Target transverse strain of HfTiV2O8 (Cmm2): scan over strain along [100] under uniaxial stress

Calculations with PBE in VASP 6.6.1 were run for HfTiV2O8 (Cmm2) to find the strain along [100] under uniaxial stress giving a transverse strain of −0.5 %, within 0.1 %. Calculations were possible only at -2.4, -1.2, +1.2 and +2.4 %, so the search was restricted to these settings.

The first run, at −2.4 %, gave 0.9 %. So far the value had been too high. It is established that a crystal that is stretched in one direction usually shrinks across it, so +1.2 % was chosen for the next run, and it gave −0.3 %. That moved toward the target without reaching it, and we continued to +2.4 %, which gave −0.8 %. We found no available setting that gave −0.5 % within the tolerance. The target fell between the results of the adjacent settings +1.2 % and +2.4 %, with +1.2 % the closer at −0.3 %. A linear estimate put the crossing near +1.7 %.